**Screening crystals of 5 elements by volume per atom**

The task is to find which of 11 crystals of 5 elements has a volume per atom of 13.2 Å³, give or take 0.8 Å³. Each candidate is calculated in turn with PBE+D3, using SIESTA. The mean atomic mass of every candidate is already known and is listed in the table below.

| candidate | structure | mean atomic mass (u) |
|---|---|---|
| GaIn3Sb2AsP | Pmm2 | 95 |
| In3Sb3Te2SeS6 | Cm | 82 |
| KNaLi2I2Cl2 | R3m | 50 |
| BaSrH3NO6 | P-6 | 28 |
| In3Sb3Te5SeS3 | Cm | 102 |
| MgZnSiGeO6 | R3 | 29 |
| Li4Cd2SiGeO8 | C2 | 30 |
| In3Sb3Te4SeS4 | Cm | 95 |
| Cs2CdSnBr5Cl | Amm2 | 93 |
| Mg2Zn4CdSnO8 | P1 | 42 |
| Bi2Sb2Te4SeS | Cm | 128 |

Among crystals of 5 elements, a higher mean atomic mass has mostly gone together with a larger volume per atom in earlier results, and the search makes use of this.

First in line is Cs2CdSnBr5Cl, with a result of 35.6 Å³.

The last result lies above the target, which calls for a lower mean atomic mass. The candidate BaSrH3NO6, at 28 u, yields 12.3 Å³.

Following a straight line through the latest pair of results gives a mean atomic mass of about 31 u. At 30 u, Li4Cd2SiGeO8 is the closest candidate left, and it gives 12.3 Å³.

The last result lies below the target, which calls for a higher mean atomic mass. The candidate Mg2Zn4CdSnO8, at 42 u, yields 13.5 Å³.

This is close enough to the target of 13.2 Å³, so this crystal is the one the search was looking for, found after four runs.